Maximum zone-centre phonon frequency without LO shift of SiGe (zinc blende) as a function of biaxial strain in the (001) plane

This section finds the biaxial strain in the (001) plane giving SiGe (zinc blende) a maximum zone-centre phonon frequency without LO shift of 406.1 cm⁻¹, within 0.6 cm⁻¹, using PBE calculations in GPAW. Calculations are available only at -0.75, 0, +0.75 and +1.5 %.

Starting value: 401.1 cm⁻¹ at 0 %. Too low. To find the direction, the next run is made at +1.5 %, giving 393.6 cm⁻¹. A straight line through the last two runs reaches the target at about −1.00 %. The nearest available setting is −0.75 %, which gives 405.7 cm⁻¹. This is within the tolerance, and the search ends.